Using PBE in FLEUR, we will calculate the band gap of 13 crystals that contain selenium one by one until we find one at 0.757 eV, allowing a deviation of 0.070 eV. The structures used here were relaxed beforehand with a different method, PBEsol. As a starting point, the known mean atomic mass of every candidate is listed in the table below.

\begin{tabular}{lr}
\hline
candidate & mean atomic mass (u) \\
\hline
HgAl2Se4 (I-4) & 81 \\
MgCdSe2 (P3m1) & 74 \\
Zn4SeS3 (P3m1) & 55 \\
Ge3SnTeSe3 (P4/mmm) & 88 \\
Cd2SeS (R3m) & 84 \\
ScInSeO2 (P2/m) & 54 \\
Sb3Se2S (P-3m1) & 93 \\
HgCdSe2 (P3m1) & 118 \\
Li8Se3S (Pm-3m) & 27 \\
ZnCdHgSe3 (Imm2) & 103 \\
YAlSe3 (R-3c) & 71 \\
HgPb4Se5 (I4/mmm) & 142 \\
HfSeSN2 (I-4m2) & 64 \\
\hline
\end{tabular}

Since earlier results for crystals that contain selenium show that a higher mean atomic mass mostly comes with a smaller band gap, the mean atomic mass gives us a hint about where to look.

The first candidate is ZnCdHgSe3, and its band gap comes out as 0.152 eV. This is too low, so a crystal with a lower mean atomic mass is taken next: HgAl2Se4, with 81 u. It gives 1.553 eV. Using a straight line through the two latest results, the estimate is a mean atomic mass of about 93 u. Of the candidates left, Sb3Se2S (93 u) is closest, and its result is 0.000 eV. A straight line through the last two results puts the target at a mean atomic mass of about 87 u. Among the crystals left, Ge3SnTeSe3 comes nearest (88 u), and it gives 0.000 eV. Because the result is too low, we choose Cd2SeS, whose mean atomic mass of 84 u is lower. Its result is 0.723 eV. This is the crystal we were looking for, so the search is finished.